# Search over pressure for a target lattice parameter a of MgCu2O4 (I4_1/a)

For MgCu2O4 (I4_1/a), the question was at which pressure its lattice parameter a would equal 5.4346 Å, within 0.0050 Å. It was answered with PBE calculations run in Quantum ESPRESSO. The calculations could be set up only at the following settings: 0, 1.5, 3 and 6 GPa.

A first run was made at 0 GPa, giving 5.4433 Å. The last value was too high. The next setting, 3 GPa, was taken from the side indicated by the fact that pressure usually shortens the lattice parameters, and the run gave 5.3982 Å. The runs at 0 GPa and 3 GPa bracketed the target. A run at 1.5 GPa, between the two, gave 5.4197 Å. The search ended without a match. Settings 0 GPa and 1.5 GPa are neighbours, and their results bracketed 5.4346 Å, yet both fell outside the tolerance. 0 GPa came closest at 5.4433 Å, and linear interpolation placed the target near 0.6 GPa.